Searching crystals that contain tin for a target band gap

We look for a crystal among 10 crystals that contain tin whose band gap is 3.2 eV, to within 0.1 eV. Candidates are calculated one by one with LDA in GPAW. The atomic positions and cell shapes were taken from a prior relaxation with PBE. The table below gives the mean atomic mass of every candidate, which is known beforehand.

\begin{tabular}{lrr}
\hline
candidate & structure & mean atomic mass (u) \\
\hline
HfSi2SnO8 & P2 & 40 \\
SiGe2Sn & R3m & 73 \\
SiGe2SnO8 & P3 & 35 \\
BaNaSnBiO6 & F-43m & 58 \\
InAg6Sn & P4/mmm & 110 \\
SnO2 & C2 & 50 \\
MgSnAs2 & R3m & 73 \\
HfZn2SnO6 & R3 & 52 \\
Zn2SnO3 & Cmc2\_1 & 50 \\
MnCu2SnS4 & I-42m & 54 \\
\hline
\end{tabular}

Earlier results for crystals that contain tin show that those with a higher mean atomic mass mostly have a smaller band gap. This guides the choice of the next candidate.

First we calculate MnCu2SnS4, which gives 0.0 eV. Too low. Moving to a lower mean atomic mass, the search takes HfSi2SnO8, at 40 u, which returns 3.2 eV. This is the crystal we were looking for, and the search ends here.